## Ga (Cmce): steering its work function with the thickness of a film with (001) faces

The task is to find the thickness of a film with (001) faces at which Ga (Cmce) has a work function of 4.267 eV, within 0.009 eV. Calculations with PBE, run in VASP 6.6.1, provide the answer. The available runs cover 4.6, 7, 9.3 and 11.6 Å and nothing in between.

The search opens at 9.3 Å, where the result is 4.108 eV.

The value is below the target. One point gives no direction, so we try 4.6 Å next and get 4.267 eV.

This lies close enough to the target to end the search.